The biaxial strain in the (0001) plane is sought at which the mean nearest-neighbour distance of Li2TaNbO6 (R-3) comes to 2.0077 Å, within 0.0020 Å. The mean nearest-neighbour distance is calculated with PBE in Quantum ESPRESSO 7.5. Restriction: the setting is limited to -1, 0, +1 and +2 %.

First result, at 0 %, is 1.9982 Å.

Result so far: too low. Known relation: stretching a crystal usually moves its atoms apart. Next setting accordingly: +2 %. Value: 2.0165 Å.

The linear estimate is about +1.0 %, and the nearest setting available is +1 %. It gives 2.0070 Å.

The target is 2.0077 Å, and this result is within the tolerance. Total: three runs.

Each run described above appears below, listed in the order it was made.

| strain (%) | mean nearest-neighbour distance (Å) |
|---|---|
| 0 | 1.9982 |
| 2 | 2.0165 |
| 1 | 2.0070 |